**Shear strain between [001] and [100] required for a given mean nearest-neighbour distance of YSc6AlN8 (Pmm2)**

For YSc6AlN8 (Pmm2), the shear strain between [001] and [100] is varied until the calculated mean nearest-neighbour distance equals 2.1902 Å within 0.0020 Å. All runs use PBE in VASP. Only the following settings can be evaluated: 0, +1.5, +3 and +4.5 %.

The starting point is 0 %. The result there is 2.2247 Å. The first run used the setting at one end of the available range, and its result was too high. Only settings on one side therefore remain, and the next run uses +3 %. It gives 2.1915 Å. The result agrees with the target of 2.1902 Å within the tolerance, so no further runs are needed.